The aim was to find the biaxial strain in the (001) plane at which the density of V2Al5 (P4/mbm) reached 3.613 g/cm³, within 0.005 g/cm³. Each run was a PBEsol calculation in Quantum ESPRESSO. Runs were possible only at -0.5, 0, +0.5 and +1 %.

The first calculation was done at 0 % and gave 3.643 g/cm³. The last value was too high. The next setting, +1 %, was taken from the side indicated by the fact that stretching a crystal usually lowers its density, and the run gave 3.583 g/cm³. The straight line through the two latest points met the target at about +0.50 %. At +0.5 %, the nearest available setting, the result was 3.614 g/cm³. Since this lay within the tolerance, the search was complete.